### Finding the pressure that gives In4I2BrCl (Cm) a chosen volume per atom

At which pressure does the volume per atom of In4I2BrCl (Cm) reach 30.16 Å³, within 0.09 Å³? Calculations with PBEsol in the unnamed plane-wave code answer this. Calculations are available only at the following settings: 0, 0.5, 1 and 1.5 GPa.

Our starting point is 0 GPa, which gives 32.07 Å³. The value so far is too high. Since pressure lowers the volume per atom, the next setting should lie on the side this indicates, so we try 0.5 GPa. It gives 31.35 Å³. If we draw a straight line through the last two results, it meets the target near 1.33 GPa. We run at 1.5 GPa, the closest setting available, and obtain 30.18 Å³. The result lies within the tolerance, so no further runs are needed.

The following table gathers every run from this section, in the order in which it was performed.

```json
[
  {"pressure (GPa)": 0, "volume per atom (Å³)": 32.07},
  {"pressure (GPa)": 0.5, "volume per atom (Å³)": 31.35},
  {"pressure (GPa)": 1.5, "volume per atom (Å³)": 30.18}
]
```